**Progress on finding the biaxial strain in the (100) plane that gives AlGaO3 (Cm) the wanted mean nearest-neighbour distance**

Our aim was to locate the biaxial strain in the (100) plane at which AlGaO3 (Cm) has a mean nearest-neighbour distance of 1.8262 Å, allowing a deviation of 0.0005 Å, and we did this through a series of PET-OMat-S+D3(BJ) calculations in UPET. Our runs are restricted to -2.25, -1.5, -0.75 and 0 %, which means any answer must come from among these points.

Our starting point was 0 %, where the calculation gave 1.8330 Å.

The value obtained so far was too high, and since stretching a crystal usually moves its atoms apart, the search moved to −0.75 %, which gave 1.8293 Å.

A straight line through the last two runs reaches the target at about −1.38 %. The nearest available setting is −1.5 %, and the run there gave 1.8259 Å.

Since this is within the tolerance, the search was complete.

The following table gathers the runs covered so far and keeps them in the order in which they were done.

| strain (%) | mean nearest-neighbour distance (Å) |
|---|---|
| 0 | 1.8330 |
| −0.75 | 1.8293 |
| −1.5 | 1.8259 |